We want the thickness of a film with (001) faces that brings the surface energy of TiN (rock salt) to 1.55 J/m², with a tolerance of 0.01 J/m². To find it, we run calculations with PBEsol in Quantum ESPRESSO at several settings. Keep in mind that results can be obtained for 4.2, 8.4, 12.6 and 16.8 Å only, so those are the settings we can check.

As a starting point we take 4.2 Å, which gives 1.59 J/m². We began at one end of the range and got a value above the target. The search can only continue in one direction now. Trying 8.4 Å gives 1.55 J/m². The result falls within the tolerance, so the search is finished after two runs.